**Screening crystals that contain gallium by their Debye temperature**

Among 17 crystals that contain gallium, one is sought whose Debye temperature is 164.5 K within 20.0 K. Calculations with SevenNet-0 in SevenNet are run on one candidate after another. Here is the mean nearest-neighbour distance of each candidate, from earlier calculations.

```
candidate             mean nearest-neighbour distance (Å)
Y3Sc2GaN6 (Cm)                                      2.251
Ba3VGa3Si2O14 (P321)                                1.870
Al3GaTe2Se2S2 (P1)                                  2.389
Ga2SbP (P-4m2)                                      2.475
AlGaIn2S6 (P-6m2)                                   2.460
LiGaSeS (I2_12_12_1)                                2.388
Zn2GaNO2 (Cmc2_1)                                   1.942
Sc8AlGaN10 (P-1)                                    2.184
BaGa3Sn2 (P-3m1)                                    3.022
ScGa2InO6 (P-3m1)                                   2.003
ZnGa2O4 (spinel)                                    2.009
Ga3InSb2P2 (Cm)                                     2.490
GaIn2Cu3Se6 (P-4m2)                                 2.476
Ga3InSbAs3 (Amm2)                                   2.535
Zn2Al3GaO8 (R-3m)                                   1.947
Ga3InSb4 (Amm2)                                     2.722
LuAlGa2O6 (R3)                                      1.948
```

We can use a trend seen before in crystals that contain gallium: a larger mean nearest-neighbour distance mostly comes with a lower Debye temperature. It points to the next candidate.

For Ga2SbP, the first candidate, the calculation gives 229.1 K. The result is too high. We move to Ga3InSbAs3, whose mean nearest-neighbour distance is larger at 2.535 Å, and get 218.8 K. Since the result is too high, we turn to Ga3InSb4, which has a larger mean nearest-neighbour distance (2.722 Å). It gives 172.9 K. This is the one. No further candidates are needed.